# Finding a crystal with a target minimum optical phonon frequency among crystals with the half-Heusler structure

Which of 10 crystals with the half-Heusler structure has a minimum optical phonon frequency of 87.96 cm⁻¹, within 8.00 cm⁻¹? To answer this, we run PBEsol calculations in GPAW 26.7.0, one candidate at a time. The table below lists the known mean atomic mass of each candidate.

| candidate | mean atomic mass (u) |
|---|---|
| AlCuIr | 94.25 |
| TiCoSb | 76.19 |
| NaAlGe | 40.87 |
| LiAlSi | 20.67 |
| TiCoAs | 60.57 |
| InCuPt | 124.48 |
| TiCoP | 45.92 |
| TiCoBi | 105.26 |
| ZrCoAs | 75.03 |
| CaAuBi | 148.68 |

Earlier results for crystals with the half-Heusler structure show that those with a higher mean atomic mass mostly have a lower minimum optical phonon frequency. I use this to guide the choice.

We begin the search with NaAlGe. Its minimum optical phonon frequency comes out as 237.06 cm⁻¹. Because the result is too high, we move to a higher mean atomic mass and choose TiCoBi (105.26 u). Its result is 208.09 cm⁻¹. With the result above the target, we turn to a higher mean atomic mass. The candidate CaAuBi has a mean atomic mass of 148.68 u and gives 92.53 cm⁻¹. This matches 87.96 cm⁻¹ within the tolerance, so the search ends here after three runs.